# Identifying one of the crystals of four elements with a specified elastic constant C13

Among 12 crystals of four elements, a crystal with an elastic constant C13 of 69 GPa is sought, within a tolerance of 3 GPa. Each candidate is calculated in turn, with LDA in GPAW. From previous calculations, the following values of the volume per atom are known for the candidates.

```
candidate,structure,volume per atom (Å³)
GaCu2BSe4,I-4,18.479
TaPbNO2,P4/mmm,12.871
Y2Ni2SiTe,R3m,18.681
Al2BAs2P,I-4m2,18.447
RbMg4As2P,P4/mmm,23.806
ZrTaCN,P4/mmm,11.098
AlGa2P2N,I-4m2,16.810
AlGa2AsP2,I-4m2,20.800
ZnCdSeS,P3m1,22.480
ZnHgTeSe,R3m,27.218
Al4SbAs2P,P-42m,23.165
In2BAsP2,I-4m2,20.248
```

In earlier work on crystals of four elements, crystals with a larger volume per atom have mostly shown a lower elastic constant C13. The next candidate is chosen with this in mind. The first calculation, for GaCu2BSe4, yielded 75 GPa. As the value is too high, the search moved to a larger volume per atom, choosing Y2Ni2SiTe (18.681 Å³). The calculation gave 77 GPa. Against expectation, Y2Ni2SiTe gave a result further from the target. The volume per atom does not account for everything, and the search goes on. As the value is too high, the search moved to a larger volume per atom, choosing AlGa2AsP2 (20.800 Å³). The calculation gave 64 GPa. A linear estimate from the last two results placed the target at a volume per atom of about 19.985 Å³. The nearest candidate left was In2BAsP2 (20.248 Å³), which gave 67 GPa. This identifies the crystal in question, and no further candidates were examined.